Screening crystals of four elements for a target bulk modulus

We look for a crystal among 9 crystals of four elements whose bulk modulus is 145.58 GPa, to within 5.00 GPa. Each candidate is calculated in turn with PBE, using the unnamed code. Earlier calculations provide the formation energy for every candidate, as summarised below.

```
candidate,structure,formation energy (eV/atom)
ScAlCu2O4,P-3m1,-2.1394
ScAlBi2O6,P-6m2,-2.0798
CdHg3SeS3,Amm2,-0.2777
KBa4Bi3O,I4/mcm,-1.2665
LuAl2GaO6,R3,-2.7319
Ca4NbBiS8,C2/m,-1.2757
RbKSn2O3,R-3m,-1.4183
NaLiCu2O4,P-1,-1.0145
CaAl2Ga2O7,P-1,-2.5511
```

For crystals of four elements, previous results indicate that the bulk modulus is mostly lower where the formation energy is higher. This trend is used to choose candidates.

1. The search begins with LuAl2GaO6. Its calculated bulk modulus is 183.04 GPa.
2. Since the value is too high, the next candidate is ScAlBi2O6, with a higher formation energy of -2.0798 eV/atom. Its result is 143.71 GPa.

The search is complete after two runs, with this crystal as the result.